For YS (rock salt), we look for the share of Y replaced by Pb that gives a bulk modulus of 65.57 GPa within 2.00 GPa. The bulk modulus is calculated with PBEsol, using VASP. Only the following settings can be used in a run: 0, 25, 50, 75 and 100 %.

The first run, at 0 %, gives 104.30 GPa.

The result of the first run, made at the edge of the range of settings, was above the target. This leaves settings on one side only. Of these, 25 % is run next, with the result 87.56 GPa.

A linear estimate from the last two runs puts the target near 58 %. We use the closest available setting, 50 %. It gives 74.76 GPa.

The linear estimate from the last two runs is about 68 %. At 75 %, the nearest available setting, the result is 65.47 GPa.

This lies within the tolerance around the target, and the search is complete after four runs.

The following table summarizes every run above, listed in the sequence in which it was done.

```json
[
  {"share replaced (%)": 0, "bulk modulus (GPa)": 104.30},
  {"share replaced (%)": 25, "bulk modulus (GPa)": 87.56},
  {"share replaced (%)": 50, "bulk modulus (GPa)": 74.76},
  {"share replaced (%)": 75, "bulk modulus (GPa)": 65.47}
]
```